For HfTi2O5 (Cm) we ask which biaxial strain in the (001) plane gives an in-plane stress of -9.8 GPa within 0.9 GPa. The answer comes from a series of r2SCAN calculations carried out in the unnamed plane-wave code. The available settings are -2.4, -1.2, +1.2 and +2.4 %, and no others can be used for a run.

We begin with +1.2 %, which gives 4.2 GPa. The current value is too high, and since more stretching needs more tensile stress, we choose -2.4 % for the next run. It yields -9.6 GPa. This is close enough to -9.8 GPa, so the search is complete after two runs.